Finding a crystal of the right band gap among crystals that contain lutetium

Among 8 crystals that contain lutetium, we look for one whose band gap is 3.803 eV, allowing 0.200 eV. Each candidate's band gap is calculated in turn using LDA in VASP.

Earlier calculations provide the volume per atom for each of the candidates, which we collect in the table below.

| candidate | structure | volume per atom (Å³) |
|---|---|---|
| LuYAl2O6 | I-42m | 9.64 |
| Lu2AlGaO6 | R3 | 10.84 |
| LuHf2NbO8 | Cmm2 | 12.23 |
| LuPtBi | half-Heusler | 23.22 |
| LuAlO3 | R-3 | 10.61 |
| LaLu3N4 | Pm-3m | 14.04 |
| LuFe4P12 | Im-3 | 13.19 |
| LuAuGe | P6_3mc | 18.96 |

Within crystals that contain lutetium, those with a larger volume per atom have in earlier results mostly shown a smaller band gap, so the volume per atom serves as a guide when choosing among the candidates.

For the first candidate, LaLu3N4, the calculation gives 0.000 eV. As this falls short, the next choice is LuYAl2O6, whose volume per atom of 9.64 Å³ is smaller, and its result is 3.679 eV. This is the crystal we were looking for, so the search ends here after two runs.